Which of 9 crystals of space group P-4m2 has a minimum direct gap of 1.12 eV, within 0.02 eV? We calculate the minimum direct gap with WC in Elk 10.4.9, one candidate at a time. We use crystal structures that r2SCAN relaxed beforehand. The known mean atomic mass of all candidates appears in the following table.

| candidate | mean atomic mass (u) |
|---|---|
| ZrTiCo2As2 | 68 |
| RbTiCuN2 | 45 |
| Al3AgAs2Se2 | 62 |
| YCuS2 | 54 |
| InAlN2 | 42 |
| ZrTiCo2P2 | 53 |
| ZnCdTe2 | 108 |
| ZrTiCo2Sb2 | 83 |
| ZrTiCo2Bi2 | 112 |

Earlier results for crystals of space group P-4m2 show that those with a higher mean atomic mass mostly have a smaller minimum direct gap, and this guides the choice of the next candidate. A first calculation for ZrTiCo2As2 yields 1.35 eV. The result lies above the target. We therefore turn to ZrTiCo2Sb2, whose mean atomic mass of 83 u is higher, and obtain 1.12 eV. That matches the target of 1.12 eV, and the search stops after two runs.